This section determines the pressure that brings the density of states near the Fermi level of GaFe6Sn (P4/mmm) to 0.55 states/eV per atom, to within 0.01 states/eV per atom, using PBEsol as implemented in GPAW 26.7.0. Calculations are available only at the settings 0, 5, 10 and 15 GPa.

The search begins at 0 GPa, where the result is 0.53 states/eV per atom.

The result of the first run, made at an end of the range, is too low. Only settings on one side are left, and 5 GPa comes next, giving 0.55 states/eV per atom.

This is close enough to the target of 0.55 states/eV per atom, and the search stops.